Question: which strain along [11-20] under uniaxial stress gives TaS2 (CdI2 type) a density of 7.104 g/cm³, to within 0.008 g/cm³? Runs with VASP at the r2SCAN+D3(BJ) level settle it. Runs are available only at -2, -1, 0, +1 and +2 %.

At +2 %, the starting value is 6.939 g/cm³. So far the result is too low, and stretching a crystal usually lowers its density. The search therefore moves to 0 %, with 7.022 g/cm³. A linear estimate from the last two runs puts the target at about −2.0 %, so we run the closest setting, −2 %, and get 7.103 g/cm³. That is within tolerance, so no further run is needed. The search took three runs.